The question is at which share of Cd replaced by Mg the mean nearest-neighbour distance of ZnCdO2 (P3m1) reaches 2.0525 Å, within 0.0030 Å. Calculations with SevenNet-0 in SevenNet are used to answer it. No settings other than 0, 33.3, 66.7 and 100 % could be computed in this series.

A first calculation was made at 100 %. It gave 1.9976 Å. Because the first run was made at the extreme setting and its result was too low, the search can proceed in one direction only. The run at 33.3 % followed and gave 2.0242 Å. Since the last step did not go far enough, 0 % was tried next. The result was 2.0520 Å. The result agrees with the target of 2.0525 Å within the tolerance, so no further runs are needed. The search took three runs.